Task: tune the biaxial strain in the (0001) plane until MoTeS (R3m) has a maximum zone-centre phonon frequency without LO shift of 428.03 cm⁻¹, within 0.60 cm⁻¹. All runs are r2SCAN+D3(BJ) in VASP 6.6.1. The available settings are limited to -2.4, -1.6, -0.8 and 0 %, and the answer must be sought among these.

At 0 % the first run comes out at 416.70 cm⁻¹. Since the first run already used an extreme setting and its value was too low, the search can only move one way. -1.6 % is next and gives 424.32 cm⁻¹. A straight line through the last two runs hits the target at about -2.38 %. The nearest available setting is -2.4 %, which gives 427.97 cm⁻¹. Close enough to 428.03 cm⁻¹, so we're done.